At which biaxial strain in the (0001) plane does the mean nearest-neighbour distance of Ti2AlCuO6 (R3) come to 1.94 Å, within 0.01 Å? We answer this with MACE-MPA-0 calculations in MACE. Only the following settings can be computed: -1.2, 0, +1.2 and +2.4 %.

The search begins at 0 %. This gives 1.91 Å. The value so far is too low. We know that stretching a crystal usually moves its atoms apart. The next setting is therefore +2.4 %. It gives 1.94 Å. This matches the target of 1.94 Å within the tolerance. The search ends after two runs.